# Biaxial strain in the (0001) plane as a means of setting the density of ZrSnO3 (R3m)

Using the unnamed code with PBE+D3(BJ)-ATM, we determine the biaxial strain in the (0001) plane at which the density of ZrSnO3 (R3m) comes to 5.761 g/cm³, allowing a tolerance of 0.006 g/cm³. Runs are limited to -1, -0.5, 0, +0.5 and +1 %, and no intermediate settings are available.

At 0 %, the starting point, the result is 5.817 g/cm³.

Physically, stretching a crystal usually lowers its density. As the value so far is too high, the next run was made with +0.5 %, which yields 5.789 g/cm³.

A straight line through the last two runs reaches the target at about +1.00 %. The nearest available setting is +1 %, which gives 5.761 g/cm³.

This agrees with the target of 5.761 g/cm³ within the tolerance, and the search ends after three runs.